Calculations in VASP with PBEsol are used here. They should find the pressure at which NiAg2Sn (Pmmn) reaches a lattice parameter b of 5.39 Å, within 0.01 Å. We may pick from 0, 5, 10 and 20 GPa. No other setting can be run.

First try: 5 GPa. This gives 5.44 Å.

Our value is too high. Because pressure usually shortens the lattice parameters, the search moves toward 10 GPa. That run gives 5.39 Å.

This is within the tolerance. The search ends.